Among 12 sheets that contain tellurium, we seek an interlayer binding energy of 0.47 J/m², allowing a deviation of 0.01 J/m². Calculations with MACE-MPA-0+D3(BJ) in MACE 0.3.16 proceed one candidate at a time. The starting point is the layer spacing of each candidate, which earlier calculations supply as follows.

| candidate | form | layer spacing (Å) |
|---|---|---|
| MoTeS | turned 180°, S over a hollow | 6.4912 |
| BiSbTe2Se | turned 180°, Te over Bi | 10.0296 |
| BiSbTe3 | turned 180°, Te over Bi | 10.2650 |
| GaInTeSe | turned 180°, Te over a hollow | 8.2605 |
| Ga2TeSe | turned 180°, Te over Ga | 8.1397 |
| ScSbTeSe2 | parallel, Te over Se | 10.4951 |
| Sb2Te3 | parallel, Te over Te | 11.1473 |
| GaTe | parallel, Te over a hollow | 8.0607 |
| WTeS | turned 180°, S over a hollow | 6.4291 |
| WTeSe | turned 180°, Se over a hollow | 6.5708 |
| InSbTe2Se | turned 180°, Te over In | 9.6410 |
| Bi2Te3 | parallel, Te over a deeper Te | 10.2327 |

The choice of the next candidate follows a trend seen in earlier results for sheets that contain tellurium: a larger layer spacing mostly comes with a lower interlayer binding energy.

1. The search starts with Bi2Te3. Its interlayer binding energy is 0.49 J/m².
2. This result is too high, so we turn to a crystal with a larger layer spacing: BiSbTe3, whose layer spacing is 10.2650 Å. It gives 0.48 J/m².

The crystal therefore satisfies the condition, and the search stops here.